One at a time, 15 crystals of space group Pmm2 are calculated with PBEsol in Quantum ESPRESSO until one shows a formation energy of -1.347 eV/atom, within 0.100 eV/atom.

For each candidate, earlier calculations give the mean nearest-neighbour distance shown in the table.

| candidate | mean nearest-neighbour distance (Å) |
|---|---|
| VCrN2 | 2.0154 |
| CsGaSeO | 2.2835 |
| Nb2S5 | 2.3313 |
| HfTi2Pb3O9 | 2.0226 |
| Zr2HfTiSe8 | 2.6988 |
| LiBTeSe | 2.2518 |
| Ni2SiGe | 2.3404 |
| Ba2In2O5 | 2.2005 |
| HfTiV2N4 | 2.0633 |
| Ca2LaNbO6 | 2.0421 |
| B3AsP2 | 1.9740 |
| KGaSO | 2.1717 |
| FeCoAu | 2.5013 |
| RbLiTa2O6 | 2.0298 |
| Zn4TeSeS2 | 2.4007 |

Earlier results for crystals of space group Pmm2 show that those with a larger mean nearest-neighbour distance mostly have a higher formation energy, which guides the choice among these candidates. The first candidate is FeCoAu, and its formation energy comes out as 0.150 eV/atom. That is too high, so a crystal with a smaller mean nearest-neighbour distance comes next: KGaSO, whose mean nearest-neighbour distance is 2.1717 Å. It gives -1.245 eV/atom. With the result above the target, HfTiV2N4 is chosen for its smaller mean nearest-neighbour distance of 2.0633 Å. It gives -1.539 eV/atom. Taken together, the results so far and the rule guiding the search place the sought crystal at a mean nearest-neighbour distance between 2.0633 Å and 2.1717 Å. None of the candidates not yet computed falls in that range, so the search closes after three runs without a match. The nearest value came from KGaSO, at -1.245 eV/atom.